## A crystal with a chosen change in volume per atom among indium-doped crystals

For 9 indium-doped crystals I look for a change in volume per atom of 2.232 %, allowing 0.100 %. The change in volume per atom is calculated in VASP 6.6.1 with PBEsol, one candidate after another.

From earlier calculations, the candidates have the distances to the site's neighbours shown here.

\begin{tabular}{lrrr}
\hline
candidate & crystal structure & defect & mean distance to neighbours (Å) \\
\hline
Li3Pb & Fm-3m & In-doped, cell of 32 atoms & 2.8837 \\
NiSi2 & fluorite & In-doped, cell of 24 atoms & 2.4624 \\
Lu2CdS4 & spinel & In-doped, cell of 28 atoms & 2.6328 \\
AlAs & zinc blende & In-doped, cell of 32 atoms & 2.6058 \\
Mg2ZnO3 & P-6m2 & In-doped, cell of 48 atoms & 2.1462 \\
MgSiN2 & P3m1 & In-doped, cell of 36 atoms & 2.0925 \\
Hf3Sn3N8 & R-3m & In-doped, cell of 28 atoms & 2.2733 \\
ZnSnSb2 & I-42d & In-doped, cell of 32 atoms & 2.8047 \\
Hf2Ge & I4/mcm & In-doped, cell of 24 atoms & 2.8345 \\
\hline
\end{tabular}

Earlier results for indium-doped crystals show that those with a larger distance to the site's neighbours mostly have a smaller change in volume per atom, and I use this to guide the choice.

A first calculation, for In-doped ZnSnSb2, gives a change in volume per atom of -0.489 %.

Too low. I therefore pick In-doped Mg2ZnO3, whose distance to the site's neighbours is smaller at 2.1462 Å, and obtain 2.195 %.

The search is complete after two runs, since this is the crystal sought.